Screening of crystals of three elements for a target Debye temperature

Among 10 crystals of three elements, the aim was to find one with a Debye temperature of 355 K within 9 K. The Debye temperature was calculated for one candidate at a time with HSE12s in the unnamed code. Known values of the mean atomic mass for all candidates were as follows.

| candidate | structure | mean atomic mass (u) |
|---|---|---|
| Ti2Pb2O5 | P4/mmm | 66 |
| Sr2Ti2O5 | P4/mmm | 39 |
| SrIrAs | P6_3/mmc | 118 |
| Al2NiAg | Heusler | 55 |
| LiCo2Si | Heusler | 38 |
| LaZnSi | P6_3/mmc | 77 |
| YAgS2 | P-42_1m | 65 |
| Al3NiAg2 | P4/mmm | 59 |
| Al2NiCu | Heusler | 44 |
| ScAgS2 | P-42_1m | 54 |

The choice was guided by earlier results for crystals of three elements, in which a higher mean atomic mass mostly went with a lower Debye temperature.

A first calculation for Ti2Pb2O5 yielded a Debye temperature of 345 K. The result was too low, so a crystal with a lower mean atomic mass was chosen next: YAgS2, with a mean atomic mass of 65 u. It gave 308 K. With YAgS2, the value departed from the target, contrary to the guide. Since the mean atomic mass was evidently not the only influence, more candidates were tried. The next candidate, Al3NiAg2, was chosen for its lower mean atomic mass of 59 u, because the previous value was too low. It gave 335 K. The straight line through the previous two results reached the target at a mean atomic mass of about 55 u. Among those left, Al2NiAg was nearest, at 55 u, and its result was 359 K. This value agreed with the target of 355 K within the tolerance, and the crystal was taken as the one sought.